## Target volume per atom for Ge7Sn (P3m1): scan of biaxial strain in the (0001) plane

Which biaxial strain in the (0001) plane gives Ge7Sn (P3m1) a volume per atom of 25.814 Å³ within 0.050 Å³? Runs with GFN1-xTB in tblite answer this. Of all settings, only 0, +1, +2 and +3 % can be used for runs.

First run at 0 % gives 25.224 Å³. Current value: too low. Because stretching a crystal usually gives it more volume, the search moves to +1 % and obtains 25.495 Å³. The last two runs, joined by a straight line, put the target near +2.2 %. At +2 %, the closest setting available: 25.845 Å³. The search is complete after three runs, as this result lies within tolerance.